The question addressed here is which strain along [001] under uniaxial stress brings the lattice thermal conductivity at 300 K of Na2O (antifluorite) to 8.8 W/(m K), to within 0.1 W/(m K), and it is answered by a series of PBEsol calculations with Quantum ESPRESSO 7.5. Only the settings -3, -2, -1 and 0 % are admissible in the runs, which means that the search proceeds over these values alone.

Starting at 0 %, we obtain 8.1 W/(m K). The extreme setting used in the first run produced a value that was too low, which leaves only one side of the range open. The run with -1 % follows and gives 8.4 W/(m K). A linear estimate based on the two latest runs puts the target near -2.3 %. Running at -2 %, the nearest available setting, we obtain 8.7 W/(m K). The target of 8.8 W/(m K) is thus met within the tolerance, which concludes the search.

The runs described above are listed in the table below in the order in which they were carried out.

| strain (%) | lattice thermal conductivity at 300 K (W/(m K)) |
|---|---|
| 0 | 8.1 |
| -1 | 8.4 |
| -2 | 8.7 |